### The volume per atom of Sr2PtTeO6 (I4/m) as a function of biaxial strain in the (100) plane, with a search for a target value

For Sr2PtTeO6 (I4/m), I want the biaxial strain in the (100) plane that puts the volume per atom at 13.805 Å³, within 0.020 Å³. The runs use SevenNet-l3i5 in SevenNet. Runs were possible only at -1.5, -0.75, 0, +0.75 and +1.5 %, so the answer is limited to these settings.

At 0 %, the first result is 13.900 Å³. So far the result is too high, and stretching a crystal usually gives it more volume. I therefore tried -1.5 % next and got 13.715 Å³.

Drawing a straight line through the last two results, I expect the target at about -0.77 %. At -0.75 %, the nearest setting, I get 13.810 Å³. With 13.810 Å³ at -0.75 %, the search ends after three runs.